I wanted to find which of 9 films that contain sodium has a maximum atomic spin moment of 0.590 μB, within 0.100 μB, calculating the maximum atomic spin moment for one candidate at a time with PBEsol in VASP 6.6.1. Earlier calculations provide the mean nearest-neighbour distance for all candidates. I list them here.

```
candidate        crystal structure    film  mean nearest-neighbour distance (Å)
NaFe2Sb2(100)               I4/mmm   5.2 Å                                2.602
NaCrS2(11-20)                 R-3m   3.5 Å                                2.390
NaCoO2(010)                   Pmmn   4.3 Å                                2.002
NaGdSeS(11-20)                 R3m   8.1 Å                                2.698
NaMnSb(100)                 P4/nmm   6.5 Å                                2.721
NaPrS2(11-20)                 R-3m   8.1 Å                                2.713
Na2CuF4(010)                P2_1/c   9.2 Å                                1.997
Na2CdFeAs2(001)              P-4m2  14.4 Å                                2.773
NaNiO2(100)                   C2/m   7.5 Å                                1.943
```

Earlier results for films that contain sodium show that those with a larger mean nearest-neighbour distance mostly have a larger maximum atomic spin moment. I use this to guide the choice.

I began with NaCrS2(11-20), whose maximum atomic spin moment I calculated as 2.797 μB.

The result is above the target. Next came NaNiO2(100), with a smaller mean nearest-neighbour distance of 1.943 Å, which gave 0.639 μB.

With this result inside the tolerance, I have found the crystal, after two runs.